# Finding a prescribed band gap within crystals that contain yttrium

The task is to find, among 15 crystals that contain yttrium, a crystal whose band gap is 0.707 eV, with a tolerance of 0.070 eV. Each candidate is calculated in turn using PBE in VASP 6.6.1. For each candidate, the mean nearest-neighbour distance is already known from previous calculations. These values are collected below.

| candidate | structure | mean nearest-neighbour distance (Å) |
|---|---|---|
| Y4MgScRh2 | R-3m | 3.05 |
| CaYAl8 | Cmmm | 2.72 |
| YAl3Ga2N6 | Pmm2 | 2.05 |
| YTe | zinc blende | 2.97 |
| Y2ScBN4 | Pmm2 | 1.95 |
| YIn3N4 | C2/m | 2.33 |
| LaYAl6 | P-6m2 | 2.86 |
| Y4ScInN6 | Cm | 2.36 |
| LaYN2 | R-3m | 2.53 |
| Y4Sc2InBN8 | Pm | 2.06 |
| Y2ScBN4 | Cm | 1.78 |
| YSc2AlGaInN6 | C2 | 2.16 |
| BaYFeCuO5 | P4mm | 2.08 |
| Y2ScAlO6 | Cm | 1.98 |
| Li6LaYBi4 | P2/m | 2.90 |

Earlier results for crystals that contain yttrium show that those with a larger mean nearest-neighbour distance mostly have a smaller band gap. This guides the choice of the next candidate.

1. For the first candidate, YTe, the band gap comes out at 0.000 eV.
2. The result is below the target. We therefore move to a smaller mean nearest-neighbour distance and take CaYAl8 (2.72 Å), which gives 0.000 eV.
3. Since the value falls short of the target, the next candidate should have a smaller mean nearest-neighbour distance. This is Y4ScInN6, at 2.36 Å, which yields 0.678 eV.

Since this agrees with 0.707 eV, the crystal sought has been found, after three runs.